The task is set for Al8CuRuMo2 (Pmm2). At which biaxial strain in the (001) plane does its volume per atom come to 17.82 Å³, within 0.05 Å³? Calculations with PET-OMAD-S in UPET 0.3.1 are used to answer this. No settings other than -2, -1, 0, +1 and +2 % can be used for the runs.

A first run at 0 % gives 17.53 Å³.

The present value is too low. The side to search is set by a known relation: stretching a crystal usually gives it more volume. Accordingly +1 % is used. It yields 17.80 Å³. This is within the tolerance, and the search ends.